# Which crystal fits? A target heat capacity at 300 K among crystals of three elements

There are 12 crystals of three elements to choose from. We look for one with a heat capacity at 300 K of 21.1 J/(K·mol of atoms), within 0.3 J/(K·mol of atoms). The heat capacity at 300 K is calculated with PET-OMAD-S in UPET, one candidate at a time.

For each candidate, the volume per atom is already known from previous calculations. The table collects them.

| candidate | structure | volume per atom (Å³) |
|---|---|---|
| MgZn2Se3 | P3m1 | 23.580 |
| Y3ZrB8 | P6/mmm | 11.334 |
| Cd4Te3S | P-43m | 31.665 |
| La3YSe4 | Pm-3m | 26.265 |
| Ca3MgS4 | Pm-3m | 21.231 |
| Co3NiSi8 | Pm-3m | 12.557 |
| Nb2MoB6 | R-3m | 8.939 |
| Ti4BeRu3 | Im-3m | 13.849 |
| CsK3Br4 | Pm-3m | 38.825 |
| ZnGeAs2 | I-42d | 22.433 |
| AlIn4P5 | I-4m2 | 24.311 |
| Li8SeS3 | Pm-3m | 15.649 |

The choice is guided by earlier results for crystals of three elements. In those, the volume per atom and the heat capacity at 300 K mostly increase together. A larger volume per atom therefore points to a higher heat capacity at 300 K.

First comes Ca3MgS4. The calculated heat capacity at 300 K is 24.0 J/(K·mol of atoms). This is too high. So we pick a crystal with a smaller volume per atom: Y3ZrB8, with 11.334 Å³. It gives 17.6 J/(K·mol of atoms). Draw a straight line through the last two points. It meets the target at a volume per atom of about 16.746 Å³. We take Li8SeS3, with 15.649 Å³, which gives 21.8 J/(K·mol of atoms). By a straight line through the last two results, we need a volume per atom of about 14.930 Å³. Ti4BeRu3 has 13.849 Å³, the nearest value left. Its result is 22.7 J/(K·mol of atoms). Against the rule of thumb, Ti4BeRu3 moved the result away from the target. So the volume per atom does not explain everything. The search continues. We are above the target. Next is Co3NiSi8, with a smaller volume per atom of 12.557 Å³. Its result is 21.2 J/(K·mol of atoms). The result is close enough to the target. This crystal is the answer.